Question: at which biaxial strain in the (0001) plane does the density of BN (wurtzite) reach 3.401 g/cm³, within 0.020 g/cm³? Answered with PBEsol calculations in Quantum ESPRESSO. Only the settings -3, -1.5, 0, +1.5 and +3 % are open for runs.

Run 1 at 0 % yields 3.502 g/cm³. The last result is too high, and stretching a crystal usually lowers its density. The next run therefore uses +3 % and gives 3.312 g/cm³. From a linear estimate, the target lies at about +1.6 %. Running the nearest setting, +1.5 %: 3.405 g/cm³. That is near enough to 3.401 g/cm³, so the search ends after three runs.

Each run from the text above is listed below in the sequence in which it was done.

```
strain (%)  density (g/cm³)
0                     3.502
3                     3.312
1.5                   3.405
```